We seek a crystal with a formation energy of -1.7826 eV/atom, within 0.1000 eV/atom, among 16 crystals that contain zirconium. Each candidate is calculated in turn with PBE, using VASP 6.6.1. The starting point is the mean nearest-neighbour distance of each candidate, taken from earlier calculations. The table lists them.

<table>
<tr><th>candidate</th><th>structure</th><th>mean nearest-neighbour distance (Å)</th></tr>
<tr><td>ZrTiGe2O8</td><td>Immm</td><td>1.9506</td></tr>
<tr><td>Zr2Nb2WC5</td><td>R-3m</td><td>2.2558</td></tr>
<tr><td>ZrTiZn2O6</td><td>R-3</td><td>1.9859</td></tr>
<tr><td>Sr2ZrSnO6</td><td>P4/m</td><td>2.1987</td></tr>
<tr><td>Ba3Zr2O7</td><td>I4/mmm</td><td>2.2739</td></tr>
<tr><td>Zr4HfN5</td><td>R-3m</td><td>2.2815</td></tr>
<tr><td>ZrTiSe4</td><td>P-4m2</td><td>2.6415</td></tr>
<tr><td>Zr2HfPb3O9</td><td>Amm2</td><td>2.1153</td></tr>
<tr><td>ZrHfMo2O8</td><td>C222</td><td>2.0366</td></tr>
<tr><td>ZrCoP</td><td>half-Heusler</td><td>2.4686</td></tr>
<tr><td>ZrHf2N2</td><td>R-3m</td><td>2.2685</td></tr>
<tr><td>Zr2Co3Ni</td><td>R-3m</td><td>2.5812</td></tr>
<tr><td>Zr5Hf3Si8</td><td>Pm</td><td>2.6013</td></tr>
<tr><td>Zr2TiAl</td><td>Heusler</td><td>2.9608</td></tr>
<tr><td>ZrHf3N4</td><td>R-3m</td><td>2.2621</td></tr>
<tr><td>ZrHf2SiO8</td><td>Cmm2</td><td>1.9352</td></tr>
</table>

Among crystals that contain zirconium, the mean nearest-neighbour distance and the formation energy mostly rise together, according to earlier results. The search uses this relation. For the first candidate, ZrTiGe2O8, the formation energy is -2.3762 eV/atom. The result is below the target. Moving to a larger mean nearest-neighbour distance leads to Sr2ZrSnO6, whose mean nearest-neighbour distance is 2.1987 Å. The calculation gives -2.7660 eV/atom. The result for Sr2ZrSnO6 moved away from the target, against the rule of thumb. The mean nearest-neighbour distance is therefore not all that counts. The search goes on. Since the result is too low, a candidate with a larger mean nearest-neighbour distance is chosen. ZrCoP has a mean nearest-neighbour distance of 2.4686 Å and gives -0.9864 eV/atom. Drawing a straight line through the two latest results gives a mean nearest-neighbour distance of roughly 2.3478 Å. Among those left, Zr4HfN5 lies nearest, at 2.2815 Å. It yields -1.7638 eV/atom. This crystal is therefore the one sought, and the search ends.